The question was which of 11 crystals that contain lead comes to a maximum zone-centre phonon frequency without LO shift of 816 cm⁻¹, within 30 cm⁻¹. I calculated the maximum zone-centre phonon frequency without LO shift one candidate at a time with r2SCAN in the unnamed plane-wave code.

Earlier calculations give the mean nearest-neighbour distance for every candidate, and I have collected these in the following table.

| candidate | mean nearest-neighbour distance (Å) |
|---|---|
| CaLiPb (P-6m2) | 3.01 |
| Sr2HfPbO6 (Fm-3m) | 2.23 |
| CdPbTeSe (P3m1) | 2.78 |
| PbTiO3 (P2_1/m) | 1.92 |
| Ca3PbF8 (Pm-3m) | 2.39 |
| Sn2Pb3Se5 (R-3m) | 3.05 |
| Pb2Bi (P6/mmm) | 3.31 |
| PbTe (rock salt) | 3.27 |
| LiPbBO4 (I-4) | 1.63 |
| Si5PbN8 (R-3m) | 1.85 |
| SnPb (I-4m2) | 3.14 |

In earlier results for crystals that contain lead, the ones with a larger mean nearest-neighbour distance mostly have a lower maximum zone-centre phonon frequency without LO shift, so I picked candidates with that in mind.

1. For PbTe, the first one I calculated, the result was 20 cm⁻¹.
2. Being too low, the result pointed to a crystal with a smaller mean nearest-neighbour distance. That was Si5PbN8, at 1.85 Å, with a result of 902 cm⁻¹.
3. On a straight line through the previous two points the target falls at a mean nearest-neighbour distance of about 1.99 Å. Taking the nearest candidate left, PbTiO3 (1.92 Å), gave 803 cm⁻¹.

This is therefore the crystal the search was meant to find, reached after three runs.